The biaxial strain in the (001) plane at which AgNbO3 (P4/mbm) reaches a target band gap

We sought the biaxial strain in the (001) plane at which the band gap of AgNbO3 (P4/mbm) reaches 0.749 eV, within 0.009 eV, using PBEsol calculations in ABINIT. Only the settings -2, -1, 0, +1 and +2 % can be computed.

The first run, at 0 %, gave 0.825 eV. The value was too high, but one run cannot show the direction. We therefore ran a second calculation at −1 % and obtained 0.779 eV. A straight line through the last two runs reaches the target at about −1.7 %. The nearest available setting is −2 %, which gave 0.743 eV. The run at −2 % gave 0.743 eV, which meets the target of 0.749 eV. The search took three runs.